At what share of P replaced by Sb does the shear modulus of TaNbAs2P2 (Cm) come to 75.14 GPa, within 0.50 GPa? The runs below, done with PET-OMat-S in UPET 0.3.1, answer this. I should say that runs are possible at 25, 50, 75 and 100 % and at nothing in between.

The first run was at 75 %, with a result of 70.04 GPa. This is below the target, but a single run doesn't show which way to move. A second run at 100 % gave 67.34 GPa.

The linear estimate from the two latest runs is about 28 %. At 25 %, the nearest setting available, the result was 76.02 GPa. Between 25 % and 75 % the result passes the target, so 50 % was next. It came out at 73.65 GPa. Neither 25 % nor 50 % gives a result within the tolerance, although they are neighbouring settings and 75.14 GPa lies between their results. Of the two, 25 % comes closest, at 76.02 GPa. Drawing a straight line between the two results puts the target at about 34 %.